The search concerned 11 crystals that contain germanium. A longitudinal speed of sound of 3.220 km/s, with a tolerance of 0.100 km/s, was to be found, and the candidates were calculated one at a time at the PET-OMAD-S level with UPET 0.3.1.

The candidates are listed below together with their mean nearest-neighbour distance, taken from earlier calculations.

```
candidate         mean nearest-neighbour distance (Å)
Ge2SnPb (P3m1)                                   2.68
Si4Ge3C (P-43m)                                  2.13
Si4GeSnC6 (Cm)                                   1.91
Si2GeSn3 (I-4m2)                                 2.56
W2MoSi5Ge (Cm)                                   2.59
HfGeS (P4/nmm)                                   2.62
GeSn4Te5 (I4)                                    2.99
SiGe4SnN8 (Pm)                                   1.82
Ge5SnPb4 (I-4)                                   2.70
SiGe2Sn (P-4m2)                                  2.48
NbGe2 (Cmcm)                                     2.63
```

The selection is guided by earlier results for crystals that contain germanium, in which a larger mean nearest-neighbour distance mostly went with a lower longitudinal speed of sound. The first candidate was SiGe2Sn, for which a longitudinal speed of sound of 4.477 km/s was obtained. The value exceeds the target. Accordingly, Ge5SnPb4, whose mean nearest-neighbour distance is larger at 2.70 Å, was calculated next and yielded 2.981 km/s. A linear estimate from the last two results indicated a mean nearest-neighbour distance of about 2.66 Å. The nearest remaining candidate, Ge2SnPb (2.68 Å), yielded 3.266 km/s. This crystal is therefore the one that was sought, and the search is ended.